Which pressure gives LaYMgO4 (I4mm) a lattice parameter a of 3.7778 Å, allowing 0.0030 Å? The answer comes from calculations with r2SCAN, run in VASP. Runs can only be done at 0, 2, 4 and 6 GPa. Nothing in between is available.

At 4 GPa, the first calculation yields 3.7940 Å. We know that pressure usually shortens the lattice parameters. With the value so far too high, the next setting to try is 6 GPa. It gives 3.7782 Å. The target of 3.7778 Å is met within the tolerance, and the search finishes after two runs.